Finding the pressure that gives BaS (rock salt) the wanted Poisson's ratio

Using VASP 6.6.1 with PBEsol, I searched for the pressure at which the Poisson's ratio of BaS (rock salt) comes to 0.2736, within 0.0010. The runs are limited to the following settings: 0, 0.5, 1 and 1.5 GPa.

Run 1 at 1 GPa comes out at 0.2766.
Above target. To see which way to go, the next run is at 0 GPa, with 0.2650.
Target is somewhere between 0 GPa and 1 GPa. Next run at 0.5 GPa: 0.2711.
Between 0.5 GPa and 1 GPa there is no other setting, and the target of 0.2736 sits between their results. Neither is within the tolerance. The nearer one is 0.5 GPa, giving 0.2711. Drawing a straight line between the two gives about 0.73 GPa for the target.